Find, with PBE in CP2K, the biaxial strain in the (001) plane that gives ZrO2 (I4_1/amd) a mean nearest-neighbour distance of 2.1026 Å within 0.0030 Å. Runs are possible only at -1.5, 0, +1.5 and +3 %.

The first run, at 0 %, gives 2.0821 Å. Because stretching a crystal usually moves its atoms apart, a value that is too low calls for +1.5 %. Result: 2.1031 Å. This matches 2.1026 Å within the tolerance. The search ends after two runs.